### Finding the biaxial strain in the (001) plane that gives MgAg3 (Cu3Au type) a target mean nearest-neighbour distance

Which biaxial strain in the (001) plane brings the mean nearest-neighbour distance of MgAg3 (Cu3Au type) to 2.8600 Å, within 0.0030 Å? The answer is sought with PBEsol in the unnamed code. Calculations are available only at the following settings: -2.4, -1.6, -0.8 and 0 %.

Starting at 0 %, the run gives 2.8839 Å.

The value so far is too high. Since stretching a crystal usually moves its atoms apart, the next run moves to -0.8 %, which gives 2.8609 Å. That falls within the tolerance, which ends the search. It took two runs in total.